Setting the density of IrRu (P-3m1) by adjusting the biaxial strain in the (0001) plane

Using SIESTA 5.4.2 at the vdW-DF level, I search for the biaxial strain in the (0001) plane that brings the density of IrRu (P-3m1) to 16.911 g/cm³, with a tolerance of 0.050 g/cm³. I could only run calculations at -3, -2, -1 and 0 %, so the answer is restricted to these settings.

I start at 0 % and obtain 16.565 g/cm³. At this point my result was too low. It is known that stretching a crystal usually lowers its density, so the next setting I chose was -2 %, and it yielded 17.022 g/cm³. The runs at -2 % and 0 % enclose the target. A run at -1 % in between yields 16.790 g/cm³. Neither -2 % nor -1 % reaches 16.911 g/cm³ within the tolerance, although these neighbouring settings enclose it. I therefore report -2 %, whose result of 17.022 g/cm³ is the closest. From a linear interpolation between the two results, the target would be met at about -1.5 %.